At what pressure would the band gap of BaTiO3 (R3m) reach 2.012 eV, within 0.010 eV? Calculations with PBEsol+SOC in GPAW were used to find out. The structures used here had first been relaxed with PBEsol. Only a fixed set of settings was available for the simulations: 0, 2.5, 5 and 7.5 GPa.

The initial run was made at 7.5 GPa and gave 1.938 eV. The first run had used the setting at one end of the range, and its value came out too low. That left only settings on one side, so the next run used 2.5 GPa, which gave 2.110 eV. A straight line through the last two runs reached the target at about 5.3 GPa. The nearest available setting was 5 GPa, which gave 2.005 eV. This result fell within the tolerance, so no further runs were needed. In all, the search took three runs.